### Exercise: tuning the density of ScRu (CsCl type) through the share of Ru replaced by Al

The task is to find the share of Ru replaced by Al that brings the density of ScRu (CsCl type) to 6.488 g/cm³, within 0.200 g/cm³. Each run is a calculation with PBEsol in the unnamed code. Only the settings 0, 25, 50, 75 and 100 % are available for the calculations.

Step 1: run at 100 %. The value is 3.193 g/cm³.

A first result below the target at the outermost setting leaves only one direction open. The search therefore turns to 75 % and finds 4.174 g/cm³.

From the last two points, a straight line predicts the target at roughly 16 %. We choose 25 %, which is closest. The result is 6.409 g/cm³.

The result agrees with the target 6.488 g/cm³ within the tolerance. We stop after three runs.